At which biaxial strain in the (0001) plane does NbWMo2S8 (P3m1) have a volume per atom of 17.77 Å³, within 0.06 Å³? Calculations with PBE+D3(BJ) in VASP provide the answer. We cannot choose the setting freely, because runs are possible only at -1, 0, +1 and +2 %.

A first calculation at 0 % yields 17.60 Å³. As stretching a crystal usually gives it more volume, and the present value is too low, the search moves towards +2 %. With this setting we obtain 18.20 Å³. A straight line through the last two runs reaches the target at about +0.6 %. The nearest setting available is +1 %, which gives 17.89 Å³. At this point the target of 17.77 Å³ is bracketed by the neighbouring settings 0 % and +1 %, yet both results still miss the tolerance. The closest result belongs to +1 %, namely 17.89 Å³. If we join the two results by a straight line, it crosses the target at about +0.6 %.